Selecting, from crystals that contain aluminium, a crystal of given minimum direct gap

The question considered here is which of 12 crystals that contain aluminium reaches a minimum direct gap of 1.5 eV to within 0.2 eV. Calculations in GPAW with PBE address it, candidate by candidate.

For each candidate, the formation energy has been determined in previous calculations, as summarised in the table below.

| candidate | structure | formation energy (eV/atom) |
|---|---|---|
| Al3As2P | Imm2 | -0.532 |
| Al5Sb2As3 | Imm2 | -0.340 |
| Al2InAs2P | Imm2 | -0.419 |
| YAl3B2N6 | P3m1 | -0.796 |
| ScAl3O6 | Cm | -2.989 |
| BaAl2SnO6 | R32 | -2.264 |
| ZnAl6SnN8 | Pm | -0.958 |
| Sc2Al3In3N8 | Cmm2 | -0.789 |
| TaAlO4 | P-4m2 | -2.673 |
| ScAlBi2 | R3m | -0.051 |
| YAl3O6 | C2/m | -3.013 |
| Sc2AlInN4 | Cmmm | -1.054 |

The choice of candidates draws on earlier results for crystals that contain aluminium, which indicate that a higher formation energy mostly goes together with a smaller minimum direct gap.

1. The first candidate is YAl3O6, with a minimum direct gap of 4.5 eV.
2. This value is too high, so a crystal with a higher formation energy is considered next: Sc2Al3In3N8, whose formation energy is -0.789 eV/atom. It gives 1.6 eV.

This crystal is therefore the one that was sought, and the search ends after two runs.